Controlling the minimum direct gap of LiF (rock salt) with the pressure: a worked exercise

Problem: at which pressure does the minimum direct gap of LiF (rock salt) reach 14.189 eV, within 0.070 eV? We answer this with calculations using G0W0@PBE in ABINIT. All crystal structures had been optimized with PBEsol before the calculations. Runs are possible only at the settings 0, 3, 6 and 12 GPa.

A first calculation at 0 GPa yields 13.816 eV. A first result below the target at the outermost setting leaves only one direction open. The search therefore turns to 6 GPa and finds 14.580 eV. From the last two points, a straight line predicts the target at roughly 2.9 GPa. We choose 3 GPa, which is closest. The result is 14.216 eV. The result at 3 GPa, 14.216 eV, is close enough to 14.189 eV. We stop after three runs.